We look among 11 crystals of two elements for an elastic constant C11 of 281.30 GPa within 20.00 GPa, calculating one candidate after another with PBEsol in the unnamed plane-wave code.

The table lists the mean nearest-neighbour distance of every candidate, as known from earlier calculations.

\begin{tabular}{lrr}
\hline
candidate & structure & mean nearest-neighbour distance (Å) \\
\hline
MgSe & rock salt & 2.72 \\
CdTe & R3m & 2.81 \\
MgS & rock salt & 2.59 \\
Si3N4 & P31c & 1.73 \\
IrO2 & Pa-3 & 1.99 \\
Ta3W5 & Im-3m & 2.76 \\
TaO & Pm-3m & 2.10 \\
W2P3 & P-6m2 & 2.32 \\
Zn2Au & antifluorite & 2.59 \\
MgSc & CsCl type & 3.09 \\
NbP & WC type & 2.52 \\
\hline
\end{tabular}

Among crystals of two elements, a larger mean nearest-neighbour distance has mostly gone with a lower elastic constant C11 in earlier results, and the choice follows this.

First: IrO2, giving 499.61 GPa.

Too high. Next is NbP, whose mean nearest-neighbour distance is larger (2.52 Å). Result: 279.31 GPa.

This crystal is therefore the answer, found after two runs.